The aim is to find which of 10 crystals of space group P2_1/c has a maximum zone-centre phonon frequency without LO shift of 725 cm⁻¹, within 9 cm⁻¹. The maximum zone-centre phonon frequency without LO shift is calculated with MACE-MPA-0 in MACE, one candidate at a time. Earlier calculations provide the volumes per atom below for the candidates.

\begin{tabular}{lr}
\hline
candidate & volume per atom (Å³) \\
\hline
TaIrO4 & 10.606 \\
LuScAl2O6 & 11.213 \\
CaLa2TiO6 & 13.814 \\
FeTeS & 16.504 \\
HfO2 & 11.754 \\
VWO4 & 11.655 \\
Ca2Bi2O5 & 17.069 \\
CaLa2HfO6 & 14.679 \\
CaLa2ZrO6 & 14.898 \\
CaMgO4 & 11.559 \\
\hline
\end{tabular}

In crystals of space group P2_1/c, earlier results link a larger volume per atom mostly to a lower maximum zone-centre phonon frequency without LO shift. This trend guides which candidate comes next.

1. First, CaLa2ZrO6 is calculated: 622 cm⁻¹.
2. The result is too low. Next is CaLa2TiO6, whose volume per atom is smaller (13.814 Å³), giving 638 cm⁻¹.
3. To raise the result, HfO2 is chosen for its smaller volume per atom of 11.754 Å³. It gives 721 cm⁻¹.

The result meets the target of 725 cm⁻¹ within tolerance, and the search ends with this crystal after three runs.